For MgAlInO4 (R3m), the strain along [1-100] under uniaxial stress that gives a volume per atom of 11.16 Å³, within 0.01 Å³, is sought here with PBEsol in VASP. The accessible settings are limited to -1, 0, +1 and +2 %, and no intermediate values can be run.

Starting at 0 %, the result is 11.20 Å³.

At this stage the value is too high. Given that stretching a crystal usually gives it more volume, -1 % is the setting to try next, and it gives 11.16 Å³.

This is within the tolerance of the target, and the search ends.